## Finding the right pressure for the change in volume per atom of Si2GeC2 (R3m)

For Si2GeC2 (R3m), we want a change in volume per atom of -6.52 % (within 0.20 %) and ask which pressure gives it. Calculations with rev-vdW-DF2 in VASP were used to find out. Our choice was restricted to the settings we could actually run, which were 1.5, 3, 4.5 and 6 GPa.

At 3 GPa, the result is -3.92 %.
This is too high, and one run cannot tell us which way to go, so we tried 6 GPa next. It gives -6.39 %.
That lies within the tolerance of the target, so no more runs are needed.